The aim is to find the biaxial strain in the (001) plane that brings the volume per atom of TaIrS4 (Pmn2_1) to 18.797 Å³ within 0.030 Å³, using PBE+D3(BJ) calculations performed in VASP. The available runs are restricted to the settings -0.8, 0, +0.8 and +1.6 %.

The search starts at -0.8 %, where the result is 18.414 Å³. The last value was too low. Because stretching a crystal usually gives it more volume, the search continued at 0 %, where the value is 18.603 Å³. From the last two runs, a linear estimate puts the target at approximately +0.82 %. The next run is therefore at +0.8 %, the nearest setting available, and gives 18.791 Å³. With this result the target of 18.797 Å³ is met within the tolerance, and the search ends.

All calculations are collected in the following table, in order of execution.

```
strain (%)  volume per atom (Å³)
-0.8                      18.414
0                         18.603
0.8                       18.791
```